Screening crystals that contain gallium by c-axis lattice thermal conductivity at 300 K

Using r2SCAN in the unnamed code, we go through 12 crystals that contain gallium one at a time, looking for a c-axis lattice thermal conductivity at 300 K of 12.85 W/(m K) within 1.00 W/(m K).

For each candidate we already know the mean atomic mass, shown in the table below.

```
candidate  structure  mean atomic mass (u)
Ga2In5As7        R3m                  88.4
GaN         P4_2/mnm                  41.9
Ga3AsP2        P-4m2                  57.7
Ga3B2As5         R3m                  60.5
Ga5In3Sb8      I-4m2                 104.2
AlGa4P5          R3m                  46.1
GaAs        wurtzite                  72.3
GaAlP2         I-42d                  39.7
Al3Ga2As5      I-4m2                  59.5
GaAlAs2        P-4m2                  61.6
Ga3In5Sb8      I-4m2                 109.8
AlGa4Sb5       I-4m2                  91.5
```

Earlier results for crystals that contain gallium show that those with a higher mean atomic mass mostly have a lower c-axis lattice thermal conductivity at 300 K. We use this to guide the choice.

The first candidate, GaAlAs2, comes out at 40.87 W/(m K).

The value is too high. Going to a higher mean atomic mass, the next candidate is GaAs at 72.3 u, giving 37.77 W/(m K).

That is too high, so next we take a crystal with a higher mean atomic mass: Ga2In5As7, whose mean atomic mass is 88.4 u. It gives 12.73 W/(m K).

So this is the crystal we wanted, and the search ends here.